The question addressed here is which pressure gives Ca2PI (R-3m) a mean nearest-neighbour distance of 2.812 Å, with a tolerance of 0.007 Å. The answer is obtained from PBEsol calculations in Quantum ESPRESSO 7.5. The set of admissible settings is restricted to 0, 2, 4 and 8 GPa.

The search begins at 2 GPa, where the result is 2.906 Å. With the value too high, the relation that pressure usually brings the atoms closer together determines the side on which to continue. The run at 4 GPa returns 2.871 Å. From the last two points, a linear estimate puts the target at roughly 7.4 GPa. Using 8 GPa, the nearest available setting, the calculation gives 2.815 Å. As this lies within the tolerance, the search terminates here.